**How the biaxial strain in the (100) plane sets the density of AlCuPt2 (P4/mmm)**

Suppose we need the density of AlCuPt2 (P4/mmm) to be 14.30 g/cm³, to within 0.01 g/cm³. At which biaxial strain in the (100) plane does that happen? Calculations with EAM in LAMMPS can tell us. You cannot pick any value you like here. Runs are possible at -1, -0.5, +0.5 and +1 %, and at no other settings.

At +0.5 %, the first run comes out at 14.22 g/cm³. So far the value is too low. Since stretching a crystal usually lowers its density, the next setting should lie on the side this points to, so we try -0.5 %. It gives 14.31 g/cm³. That is within the tolerance, so -0.5 % is the answer, with 14.31 g/cm³ after two runs.